### Searching crystals of space group R-3m for a target density

We want a crystal among 14 crystals of space group R-3m whose density is 8.21 g/cm³ to within 0.20 g/cm³. Each candidate is calculated separately with MEAM in LAMMPS. The mean atomic mass of each candidate is already known:

```
candidate   mean atomic mass (u)
NiCu3                       62.3
TiAlN2                      25.7
Ni3Pt                       92.8
Ag                         107.9
Co3Pd                       70.8
Fe4CoNi2                    57.1
Pd                         106.4
Rh                         102.9
Nb4C3                       58.2
MnFeCo3Ni3                  58.0
ZrCu                        77.4
CuPt                       129.3
FeNi                        57.3
CoNi3                       58.8
```

Earlier calculations on crystals of space group R-3m show mean atomic masses and densities rising mostly together: a higher mean atomic mass tends to come with a higher density. The search relies on this.

1. The first candidate is NiCu3, with a density of 8.95 g/cm³.
2. This is too high, so the next candidate has a lower mean atomic mass: FeNi, at 57.3 u. It gives 8.30 g/cm³.

This crystal is the one that was looked for, so the search ends after two runs.